ZnGeSn2O4 (Cm): setting the lattice parameter a by pressure

For ZnGeSn2O4 (Cm), runs with rev-vdW-DF2 in VASP 6.6.1 search for the pressure that brings the lattice parameter a to 4.927 Å, within 0.020 Å. Sampling is restricted to 0, 2, 4 and 8 GPa, with nothing in between.

At 4 GPa, the first run gives 4.847 Å. So far the result is too low. Because pressure usually shortens the lattice parameters, the search turns to 2 GPa. The run there gives 4.917 Å. This falls within the tolerance, so the search for 4.927 Å ends with two runs.